This section identifies which of 12 films with (10-10) faces reaches an electron affinity of 1.849 eV to within 0.100 eV. Each candidate is calculated in turn with r2SCAN in VASP 6.6.1. The calculations start from structures previously relaxed with PBE.

Values of band gap for all candidates, known from earlier calculations, are collected in the table below.

```
candidate          crystal structure                    film  band gap (eV)
BN(10-10)                   wurtzite                  19.9 Å           4.33
SiGe3(10-10)                  P6_3mc        10.4 Å, H-capped           1.02
C(10-10)                    P6_3/mmc         4.4 Å, H-capped           3.05
InN(10-10)                  wurtzite                  12.4 Å           0.35
ZnS(10-10)                         –  13 Å, S at the surface           2.69
KAlMo2O8(10-10)                P-3m1                   9.7 Å           0.70
CaMgS2(10-10)                   R-3m                   6.7 Å           2.29
PbS(10-10)                    P6_3mc                  10.7 Å           1.11
SiC(10-10)                  wurtzite         8.0 Å, H-capped           3.39
CdSe(10-10)                 wurtzite                  11.4 Å           1.52
AlN(10-10)                  wurtzite                   8.1 Å           3.02
K2Si2Pb2O7(10-10)                P-3                  14.9 Å           3.49
```

Among films with (10-10) faces, a larger band gap mostly goes with a smaller electron affinity, according to earlier results. The search uses this trend.

1. As the first candidate, AlN(10-10) has an electron affinity of 2.827 eV.
2. Being above the target, the result calls for a larger band gap. The next candidate, K2Si2Pb2O7(10-10) at 3.49 eV, gives 1.425 eV.
3. A straight line through the last two results puts the target at a band gap of about 3.35 eV. Of the remaining candidates, SiC(10-10) comes nearest (3.39 eV), and it gives 1.782 eV.

With a result matching 1.849 eV, this crystal is the one sought, identified after three runs.